Matching the density of PbS (rock salt) to a target by changing the biaxial strain in the (111) plane

Calculations with PET-OMAD-S in UPET 0.3.1 are used to find at which biaxial strain in the (111) plane the density of PbS (rock salt) comes to 7.78 g/cm³, within 0.01 g/cm³. Calculations can be done at -2, -1, 0, +1 and +2 % only.

At 0 %, the first run gives 7.72 g/cm³. The last result is too low, and stretching a crystal usually lowers its density. The next setting is -2 %. It yields 7.84 g/cm³. Drawing a straight line through the last two results gives about -1.0 %. At -1 %, the nearest setting, the result is 7.78 g/cm³. This lies within the tolerance. The search stops here, after three runs.